The aim is to determine at which pressure the mean nearest-neighbour distance of HfTaC2 (P4/mmm) reaches 2.2379 Å, within 0.0020 Å. This is addressed with calculations at the PBE level in CP2K 2026.2. Calculations are available only at 0, 5, 10, 15 and 20 GPa.

At 0 GPa, the starting point, the calculation gives 2.2635 Å.

So far the result is too high. It is known that pressure usually brings the atoms closer together. The search therefore moves to 10 GPa, and the result there is 2.2392 Å.

This is within the tolerance of the target, and the search ends here.